**Screening crystals that contain phosphorus for a given formation energy**

Among 10 crystals that contain phosphorus, we look for one whose formation energy is -1.88 eV/atom, to within 0.08 eV/atom. Each candidate is calculated separately with PBEsol, using CP2K 2026.2. Before starting, it helps to recall the volume per atom of the candidates, known from earlier calculations:

\begin{tabular}{lrr}
\hline
candidate & structure & volume per atom (Å³) \\
\hline
Ag3PTe4 & I-42m & 30.43 \\
KCdP & P4/nmm & 25.18 \\
Ta3NbP4 & C2 & 15.57 \\
Al2Ga2Sb3P & Amm2 & 27.31 \\
Y4P3S & Pm-3m & 21.67 \\
In5BiSb3P & R3m & 34.11 \\
BaPbPBr & Pmm2 & 43.76 \\
CsPH2O4 & P2\_1/m & 14.64 \\
Ge3P4 & I-43d & 20.24 \\
RbSbP2 & Fd-3m & 47.92 \\
\hline
\end{tabular}

Among crystals that contain phosphorus, a larger volume per atom has mostly gone together with a higher formation energy in earlier results. This helps us decide which candidate to try next. We start the search with In5BiSb3P and obtain 0.00 eV/atom. That lies above the target, so we look for a smaller volume per atom. The choice is CsPH2O4, whose volume per atom is 14.64 Å³, and the result is -1.90 eV/atom. With this, the target of -1.88 eV/atom is met, and the search among the crystals ends.